Which strain along [001] under uniaxial stress gives MnFeNi6 (P4/mmm) the mean nearest-neighbour distance I want

At which strain along [001] under uniaxial stress does the mean nearest-neighbour distance of MnFeNi6 (P4/mmm) reach 2.501 Å, within 0.001 Å? I answered this with MEAM calculations in LAMMPS. I have -0.8, 0, +0.8 and +1.6 % to choose from when setting up runs, and nothing in between.

At 0 % the result is 2.508 Å.

The result is too high. I made a second run at +0.8 % to find the direction, and it gives 2.501 Å. This lies within the tolerance, which ends the search after two runs.